The question here concerns InAg3Au (Cm): for what share of Ag replaced by Pd is its mean nearest-neighbour distance equal to 2.870 Å, within 0.006 Å? I address it with PBEsol, as implemented in VASP. The available data are limited to the settings 0, 16.7, 50, 83.3 and 100 %.

A first calculation at 16.7 % yields 2.812 Å. Being below the target, this result calls for a second run to establish the direction. At 83.3 % I obtain 2.743 Å.

That step moved the value away from the target. The next run was therefore on the other side, at 0 %, and gives 2.866 Å. The result falls within the tolerance, and three runs were enough to reach it.